For ZrSO (P4/nmm), runs with PBE in FLEUR search for the biaxial strain in the (001) plane that brings the minimum direct gap to 0.85 eV, within 0.01 eV. Runs are possible only at -1.5, -0.75, 0, +0.75 and +1.5 %.

Starting at 0 % yields 0.79 eV. That is too low, and one run does not show which way to go, so a second run follows at -0.75 %. It gives 0.73 eV. Drawing a straight line through the last two points puts the target near +0.75 %, so +0.75 % comes next and gives 0.85 eV. The target of 0.85 eV is met within the tolerance, and the search is complete after three runs.